Adjusting strain along [0001] under uniaxial stress to reach a target transverse strain in CrAgS2 (R3m)

The task is to find the strain along [0001] under uniaxial stress that brings the transverse strain of CrAgS2 (R3m) to 0.388 % within 0.070 %. To this end, calculations were performed with PET-OMat-S in UPET 0.3.1. Runs are possible at -2, -1, +1 and +2 % and at no other settings.

The initial run was made at +1 % and produced -0.357 %.

Because a crystal that is stretched in one direction usually shrinks across it, a value that is too low indicates which side of the range to pursue. The run at -1 % was chosen on that basis and yields 0.386 %.

This lies within the tolerance of the target, and the search is concluded after two runs.